# Tuning the mean nearest-neighbour distance of TiSiC2 (P3m1) by varying the strain along [1-100] under uniaxial stress

This search looked for the strain along [1-100] under uniaxial stress that gave TiSiC2 (P3m1) a mean nearest-neighbour distance of 1.933 Å, within 0.001 Å. The mean nearest-neighbour distance was calculated with PBE, using VASP. Runs were possible only at the settings -2.4, -1.6, -0.8 and 0 %, so the calculations were limited to these values.

I started at 0 %, which gave 1.942 Å. At this point the value was too high. From physics, stretching a crystal usually moves its atoms apart. Following this, -1.6 % was run next and gave 1.933 Å. As this was close enough to 1.933 Å, the search was finished.